At what share of Co replaced by Cu does the formation energy of Co3S4 (Fd-3m) come to -0.430 eV/atom, within 0.010 eV/atom? Calculations with SevenNet-0 in SevenNet 0.13.0 answer this. The available settings are limited to 0, 33.3, 66.7, 83.3 and 100 %.

We start at 83.3 % and get -0.120 eV/atom. That is too high, and a single run doesn't tell us which way to go, so a second run is made at 66.7 %. It gives -0.211 eV/atom. A linear estimate from the last two runs points to about 27 %. The nearest setting we can use is 33.3 %, and it gives -0.429 eV/atom. The result is close enough to the target, so we are done after three runs.